### Which of the crystals of three elements comes closest to a target effective hole mass

Here the task is to pick, out of 9 crystals of three elements, one whose effective hole mass is 2.41 mₑ, within 0.08 mₑ. Each candidate is run separately with SCAN in VASP. For the structures themselves, a prior relaxation with LDA was used. Here is the minimum direct gap for each candidate, taken from earlier calculations:

```
candidate	minimum direct gap (eV)
VSbO5 (Amm2)	1.3
TiSiO4 (Cmmm)	1.6
Zr3TiSe8 (Pmm2)	0.6
Hf3SnO8 (P3m1)	4.5
IrSbS (Pmn2_1)	1.1
LaAgI4 (Pmc2_1)	2.4
Al3BP4 (R3m)	1.5
Al3BAs4 (R3m)	0.7
HfTiO4 (I-4m2)	3.0
```

To pick the next candidate, it helps that earlier results for crystals of three elements show the effective hole mass mostly rising with the minimum direct gap: a larger minimum direct gap tends to mean a larger effective hole mass.

A first run on Zr3TiSe8 yields 0.53 mₑ. Since the result is below the target, I picked HfTiO4, with a larger minimum direct gap of 3.0 eV, and got 2.46 mₑ. It falls within the tolerance, so the crystal has been found.